The strain along [0001] under uniaxial stress at which the volume per atom of GaAlP2 (P3m1) reaches 20.79 Å³ within 0.03 Å³ is sought. It is determined by PBE calculations with ABINIT 10.8.3. Only -2, -1, 0, +1 and +2 % are supported as settings for new runs.

The first run, at 0 %, gives 20.91 Å³. It is known that stretching a crystal usually gives it more volume. With the current value too high, -2 % was therefore chosen next, and 20.64 Å³ was obtained. A linear estimate from the last two runs puts the target near -0.9 %. At -1 %, the closest setting available, 20.77 Å³ is obtained. This result lies within the tolerance of the target value, so no further runs were made.